We seek, among 12 crystals that contain oxygen, one with an elastic constant C11 of 162 GPa (tolerance 4 GPa). Candidates are calculated one by one with PET-OMat-S in UPET 0.3.1. The candidates and their volumes per atom, as found in earlier calculations, are given in the table.

| candidate | volume per atom (Å³) |
|---|---|
| BaSnP2O8 (P-3m1) | 15.328 |
| BaFe2PbO6 (P4/mmm) | 12.580 |
| HfZnO3 (R-3) | 11.870 |
| Sr2ScVO6 (P4/mmm) | 12.836 |
| Li2FeCuO4 (I-4m2) | 8.944 |
| BaCrO3 (cubic perovskite) | 12.633 |
| ZnCdO2 (P4/mmm) | 12.155 |
| MgAlInO4 (R3m) | 11.530 |
| MnZn6O8 (Fm-3m) | 10.709 |
| Na2CoGeO4 (P-3m1) | 12.861 |
| MgGeO3 (R-3) | 10.102 |
| KBaV2O6 (Fm-3m) | 12.098 |

Among crystals that contain oxygen, a larger volume per atom has mostly gone with a lower elastic constant C11 in earlier results, and we use this to choose.

Starting with ZnCdO2, the calculated elastic constant C11 is 204 GPa. Too high. We therefore take Na2CoGeO4, whose volume per atom is larger (12.861 Å³), and obtain 177 GPa. Above target, so the next candidate has a larger volume per atom. This is BaSnP2O8, at 15.328 Å³, giving 162 GPa. That matches the target within the tolerance, and the search is complete after three runs.